At which number of layers does In2SeS (P3m1) reach a band gap of 0.929 eV, within 0.040 eV? This is determined by calculations with PBE+D3(BJ) in Quantum ESPRESSO. No runs are provided outside the set 1, 2, 3 and 4 layers.

Run 1: 1 layer, result 1.711 eV. 3 layers is run second. The first run used an extreme setting and gave too high a value, which leaves only settings on one side. The value for 3 layers is 0.925 eV. The result matches 0.929 eV within the tolerance. The search ends after two runs.